**Searching among crystals that contain oxygen for a chosen elastic constant C12**

This search asks which of 8 crystals that contain oxygen reaches an elastic constant C12 of 37 GPa, with a tolerance of 4 GPa. The calculations use SevenNet-l3i5 in SevenNet and treat the candidates one by one. Earlier calculations have already provided the volume per atom for every candidate, as shown in the table below.

| candidate | volume per atom (Å³) |
|---|---|
| Mg2AlGa3O8 (R-3m) | 10.53 |
| SnPbSO2 (P4/mmm) | 17.40 |
| TiFe2BiO6 (R3) | 12.19 |
| Ba2CdHgO4 (P4/mmm) | 21.50 |
| CsLiMoO4 (F-43m) | 22.51 |
| GaSbO4 (P3_121) | 16.38 |
| ScZnInO4 (R3m) | 13.09 |
| ZnCdSn2O6 (R3) | 12.73 |

A helpful pattern comes from earlier results for crystals that contain oxygen: when the volume per atom is larger, the elastic constant C12 is mostly lower. We use this to decide where to look. We begin with CsLiMoO4, whose elastic constant C12 comes out as 28 GPa. Since the result is too low, the next candidate should have a smaller volume per atom. Ba2CdHgO4, at 21.50 Å³, gives 36 GPa. With this result we have found the crystal we were after, and no further calculations are needed. In total, the search for 37 GPa took two runs.